Target: a maximum zone-centre phonon frequency without LO shift of 680 cm⁻¹, within 10 cm⁻¹. Candidates: 9 crystals that contain aluminium. I calculate them one by one with revPBE, in SIESTA. Earlier calculations give the mean nearest-neighbour distance of each candidate:

| candidate | structure | mean nearest-neighbour distance (Å) |
|---|---|---|
| Li2ScAlO4 | P-3m1 | 1.86 |
| AlN | wurtzite | 1.91 |
| InAlN2 | P-4m2 | 2.00 |
| Y2AlSi2Sn | C2/m | 2.81 |
| AlBP2 | P-4m2 | 2.14 |
| LaAl4 | I4/mmm | 2.77 |
| Al2Ni | P-3m1 | 2.49 |
| GaAl3N4 | P-43m | 1.92 |
| Al2PN | R3m | 2.05 |

Among crystals that contain aluminium, a larger mean nearest-neighbour distance has mostly gone with a lower maximum zone-centre phonon frequency without LO shift in earlier results. This guides my choice.

First candidate: Li2ScAlO4. Result: 916 cm⁻¹. That is above the target. Next is AlBP2, with a larger mean nearest-neighbour distance of 2.14 Å. Result: 659 cm⁻¹. Linear estimate: the target lies near a mean nearest-neighbour distance of 2.12 Å. The closest remaining candidate is Al2PN (2.05 Å), which gives 622 cm⁻¹. The rule of thumb fails for Al2PN: its result moved away from the target. The mean nearest-neighbour distance alone is not enough. I continue. Since the result is below the target, I picked a crystal with a smaller mean nearest-neighbour distance: GaAl3N4, at 1.92 Å. It gives 684 cm⁻¹. That is the crystal sought. I needed four runs to find it.